Tuning the density of states near the Fermi level of Co3Cu3Sn2 (Pmm2) by strain along [100] under uniaxial stress

Target: density of states near the Fermi level of Co3Cu3Sn2 (Pmm2) equal to 0.94 states/eV per atom, tolerance 0.01 states/eV per atom. Variable: strain along [100] under uniaxial stress. Method: PBEsol. Program: VASP. Runs are available only at the following settings: -2.4, -1.2, 0, +1.2 and +2.4 %.

Starting at -1.2 %, the result is 0.88 states/eV per atom.

Since the value falls short of the target and a single point gives no slope, a run at +1.2 % follows. Result: 0.94 states/eV per atom.

This is within the tolerance, and the search ends.